Minimum direct gap among crystals that contain gallium

Search across 9 crystals that contain gallium. Target minimum direct gap: 1.80 eV ± 0.10 eV. Each candidate is run with optB86b-vdW in VASP 6.6.1. Geometry came from a prior PBEsol relaxation. Mean atomic mass, already available, per candidate:

```
candidate     structure  mean atomic mass (u)
AlGaO3              R-3                 28.94
Ga5InN6            P3m1                 45.62
Al2Ga3Sb3As2       Imm2                 77.83
AlGa3In2P6           Cm                 54.30
Al2GaInN4          P3m1                 36.82
ScGaO3              R-3                 32.54
AlGa2N3            P3m1                 34.74
GaAlN2             R-3m                 31.18
Ga3InN4              Cm                 47.50
```

The choice follows a trend seen before in crystals that contain gallium. A higher mean atomic mass there mostly means a smaller minimum direct gap.

1. Starting point Al2GaInN4, result 0.95 eV.
2. Result too low. Next candidate AlGaO3, mean atomic mass 28.94 u, lower than before. Result 4.30 eV.
3. Linear estimate: mean atomic mass near 34.82 u. AlGa2N3, at 34.74 u, is nearest among those left and gives 2.35 eV.

Search closed without a match. From the results so far and the selection rule, the wanted crystal should have a mean atomic mass between 34.74 u and 36.82 u, but none of the untried candidates falls in that range. Closest result: 2.35 eV for AlGa2N3.